Searching crystals of three elements for a target mean nearest-neighbour distance

To find which of 12 crystals of three elements reaches a mean nearest-neighbour distance of 2.57 Å within 0.03 Å, calculations with SevenNet-0 in SevenNet 0.13.0 are made candidate by candidate. The following table gives the known mean atomic mass of each candidate.

| candidate | structure | mean atomic mass (u) |
|---|---|---|
| Nb2CdSe6 | P4_2/mnm | 85.78 |
| CsPbCl3 | cubic perovskite | 89.29 |
| PtRuO4 | Cmmm | 60.02 |
| GaIn6As7 | R3m | 91.65 |
| Ti2SnO6 | C2 | 34.49 |
| Si3Ge4Sn | Amm2 | 61.69 |
| ZrGeO4 | Cmmm | 37.98 |
| Ga2CdTe4 | I-4 | 108.89 |
| Zn2SnO3 | P3m1 | 49.58 |
| ScZrC2 | R-3m | 40.05 |
| NbNiSi | P4_2/mmc | 59.89 |
| GaPt2Sb | Pmn2_1 | 145.41 |

Among crystals of three elements, a higher mean atomic mass has mostly gone with a larger mean nearest-neighbour distance in earlier results, and this guides the search. Calculated first, Ti2SnO6 gives 1.84 Å. The value falls short, so the choice falls on a higher mean atomic mass: CsPbCl3 (89.29 u) yields 3.11 Å. On a straight line through the two latest results, the target lies near a mean atomic mass of 65.99 u. Among the remaining candidates, Si3Ge4Sn (61.69 u) is closest and yields 2.45 Å. Next, because the value is too low, comes Nb2CdSe6, whose mean atomic mass of 85.78 u is higher. Its result is 2.57 Å. Since this is within the tolerance of the target value, this crystal is the one that was looked for, found after four runs.